The task is to find the biaxial strain in the (001) plane at which Ge3SnO8 (Pmmm) has a strain normal to the plane of −0.333 %, within 0.080 %. I use PBE in Quantum ESPRESSO for the calculations. Keep in mind that the calculations cover just -3, -1.5, +1.5 and +3 %. Values in between were not computed.

The first calculation is at +3 %. It gives −0.716 %.

The value so far is too low. Since a crystal that is stretched in a plane usually gets thinner across it, I know which side to search on, and I try +1.5 % next. It gives −0.374 %. This meets the target of −0.333 % within the tolerance, and the search stops.